At which biaxial strain in the (0001) plane does the volume per atom of GeSnO4 (P-3m1) reach 12.27 Å³, within 0.03 Å³? We answer this with rVV10 calculations in the unnamed plane-wave code. Settings available for runs: -2, -1, 0, +1 and +2 %. Intermediate values are not covered.

Starting at +2 %, the result is 12.89 Å³. So far the result is too high. It is known that stretching a crystal usually gives it more volume, so 0 % is the next setting to try. It gives 12.60 Å³.

The last two runs, joined by a straight line, point to about -2.3 %. The closest setting we can use is -2 %, giving 12.29 Å³. With this result inside the tolerance, the search is complete.